## Picking from crystals of space group P3m1 a crystal with the right band gap

Here is the search for a band gap of 0.85 eV, within 0.06 eV, among 14 crystals of space group P3m1. The band gap was calculated for one candidate at a time, with G0W0@PBE in VASP 6.6.1. These calculations start from structures relaxed earlier with PBE+D3(BJ).

Here are the candidates with their mean atomic mass, which we already know:

| candidate | mean atomic mass (u) |
|---|---|
| Zn2AsI | 83.1 |
| WMoTe2S2 | 99.9 |
| Mo2TeSe2S | 84.9 |
| AlGaSeS | 51.9 |
| Ga3InSe2S2 | 68.3 |
| Be3CS | 14.2 |
| ZrHf3Se4S4 | 89.2 |
| Al4Te2SeS | 59.3 |
| Hf4SeS7 | 84.8 |
| CuSbPCl | 62.9 |
| ZrSnSeS3 | 64.2 |
| ScGaO3 | 32.5 |
| SiSeS | 46.4 |
| SnPbP2 | 97.0 |

Earlier results for crystals of space group P3m1 show that those with a higher mean atomic mass mostly have a smaller band gap, and I used that to guide the choice.

The first candidate was Hf4SeS7, with a band gap of 1.50 eV.

Being above the target, this pointed towards a higher mean atomic mass, so I took WMoTe2S2 next, with a mean atomic mass of 99.9 u, and got 0.75 eV.

Fitting a straight line to the last two results gives a mean atomic mass of 97.9 u or so for the target. Among the rest, SnPbP2 is closest at 97.0 u, and its value came to 0.81 eV.

So this is the crystal in question, and the search ended after three runs.